## Memo: share of Si replaced by Sn needed to reach a target lattice parameter b for SiGe3 (R3m)

Question: at which share of Si replaced by Sn does the lattice parameter b of SiGe3 (R3m) reach 4.14 Å, within 0.01 Å? Calculations with LDA in the unnamed plane-wave code are used to answer it. Runs are available only at 0, 33.3, 66.7 and 100 %.

A first calculation at 0 % returns 3.93 Å. Too low at the extreme setting means every candidate left lies on one side of it. The next run uses 33.3 % and returns 4.00 Å.

A straight line through the last two runs reaches the target at about 100 %. The nearest available setting is 100 %, which gives 4.14 Å. With 4.14 Å at 100 %, the target is reached in three runs.

Run log, in chronological order:

| share replaced (%) | b (Å) |
|---|---|
| 0 | 3.93 |
| 33.3 | 4.00 |
| 100 | 4.14 |